Using PBEsol in GPAW, we look for the share of Pd replaced by Pt that gives Pd2SiGe (Pmn2_1) a density of 8.556 g/cm³, within 0.200 g/cm³. Only a discrete set of settings can be examined here, namely 0, 25, 50, 75 and 100 %.

The search starts at 75 %, where the calculation gives 11.967 g/cm³. That lies above the target, but from one point we cannot yet tell the direction. A second run at 25 % gives 9.704 g/cm³. The last step went the right way but not far enough, so the next run is made further on, at 0 %. It gives 8.559 g/cm³. The run at 0 %, giving 8.559 g/cm³, meets the target of 8.556 g/cm³. In all, three runs were needed.